The question here is at which pressure the change in volume per atom of Al3Cu2Ru5 (P2/m) reaches -6.374 %, within 0.300 %. We answer it with PET-OMat-S calculations in UPET. Calculations are possible at 5, 10, 15 and 20 GPa, and at no other settings.

The first run, at 20 GPa, gives -7.973 %.

With the first run at the end of the range already too low, every remaining candidate lies on one side. The workflow picks 10 GPa and obtains -4.445 %.

The last two results, joined by a straight line, point to about 15.5 GPa. Running at the nearest available setting, 15 GPa, gives -6.304 %.

This meets the target within the tolerance. The search took three runs in total.